We search for the share of Al replaced by Ga that brings the maximum zone-centre vibration frequency of Al4SbAs3 (Pmm2) to 361.44 cm⁻¹, within 0.70 cm⁻¹, using PBEsol calculations in VASP. Runs can be made at 0, 25, 50 and 75 % and at no other settings.

Starting at 75 %, the result is 352.17 cm⁻¹. With the value of the first run too low at the extreme setting, the search can proceed in one direction only. It continues with 25 %, giving 363.14 cm⁻¹. The results at 25 % and 75 % bracket the target. A run at 50 %, between them, gives 359.85 cm⁻¹. With the target of 361.44 cm⁻¹ falling between the results for the neighbouring settings 25 % and 50 %, and neither within tolerance, the search ends without a match. The best available setting is 50 %, giving 359.85 cm⁻¹. The target would be reached at about 38 % on a straight line between the two.